Searching crystals that contain barium for a target band gap

Which of 11 crystals that contain barium has a band gap of 5.37 eV, within 0.20 eV? The band gap is determined for one candidate at a time with GPAW using PBE0@PBE. Before these calculations, all structures were relaxed using PBE.

For all candidates the mean atomic mass is available in advance, as the following table shows.

```
candidate                  mean atomic mass (u)
Ba2LaNbSe6 (C2/m)                          98.0
BaZrO3 (cubic perovskite)                  55.3
Ba4H3Cl4F (I-42m)                          59.4
BaGa2As2 (P2_1/c)                          85.3
Ba2WMoO8 (I-4)                             56.9
BaO (rock salt)                            76.7
Ba3ZrSn2O9 (Cmmm)                          59.0
Ba3SrO4 (Pm-3m)                            70.5
Ba2TaAlO6 (P4/mmm)                         57.9
Ba2ZnBiP (Ima2)                           116.0
BaSrHf2O6 (P4/mmm)                         67.8
```

The choice of candidates was guided by earlier results for crystals that contain barium, in which a higher mean atomic mass is mostly accompanied by a smaller band gap.

Beginning with BaO, one obtains a band gap of 4.28 eV. Since the target is undershot, the next candidate is BaSrHf2O6, whose mean atomic mass is lower at 67.8 u, and it returns 6.02 eV. Joining the last two results by a straight line suggests a mean atomic mass near 71.1 u. The nearest remaining candidate is Ba3SrO4, with 70.5 u, for which the result is 4.41 eV. Taken together, the results obtained so far and the rule that guided the search place the desired crystal at a mean atomic mass between 67.8 u and 70.5 u, yet none of the untried candidates falls within that window. The closest value came from BaSrHf2O6, at 6.02 eV.